At which pressure does the mean nearest-neighbour distance of WSi2 (I4/mmm) come to 2.572 Å, within 0.002 Å? This is answered with PBEsol in GPAW. Runs are available only at 0, 4, 8, 12 and 16 GPa.

The first run, at 0 GPa, gives 2.599 Å. The next run uses 4 GPa and gives 2.589 Å. This choice follows from the last result, which was too high, and from the fact that pressure usually brings the atoms closer together. A linear estimate from the last two runs puts the target near 10.8 GPa. The closest available setting is 12 GPa, which gives 2.571 Å. With this, the target is reached. Three runs were needed in total.